### Lattice parameter c of GaIn6SbAs6 (R3m) as a function of pressure

At what pressure does the lattice parameter c of GaIn6SbAs6 (R3m) equal 74.891 Å to within 0.030 Å? This is determined by MACE-MPA-0 calculations in MACE 0.3.16. Calculations are available only at the following settings: 0, 0.5, 1 and 1.5 GPa.

Starting at 0 GPa, the result is 75.133 Å. Present result: too high. Relevant relation: pressure usually shortens the lattice parameters. Next setting: 0.5 GPa. Result at 0.5 GPa: 74.895 Å. The deviation from 74.891 Å is within the tolerance. The search is complete after two runs.